Finding the thickness of a film with (110) faces that gives Ca3BN3 (P4/mmm) a chosen band gap

At which thickness of a film with (110) faces does the band gap of Ca3BN3 (P4/mmm) reach 0.845 eV within 0.010 eV? Determined by calculations with optB88-vdW in SIESTA. Before these calculations, all structures were relaxed with PBE. The available settings are limited to 5.1, 7.6, 10.1 and 12.6 Å.

Run 1 at 7.6 Å: 0.993 eV.

Too high. One run does not show which way to go, so a second run at 12.6 Å: 0.840 eV. That matches 0.845 eV within tolerance, and the search stops here, after two runs.